# A search over biaxial strain in the (0001) plane for a given minimum direct gap in Al2AsP (P3m1)

At what biaxial strain in the (0001) plane does the minimum direct gap of Al2AsP (P3m1) come to 1.676 eV, within 0.030 eV? Calculations with PBE in CP2K will settle this. We should keep in mind that runs can only be made at the following settings: 0, +1.2, +2.4 and +3.6 %.

We begin at 0 % and obtain 1.852 eV.

With the first run at one end of the range and its value too high, there is only one direction left to search. +1.2 % comes next and yields 1.680 eV. That lies within the tolerance of the target, so the search ends here.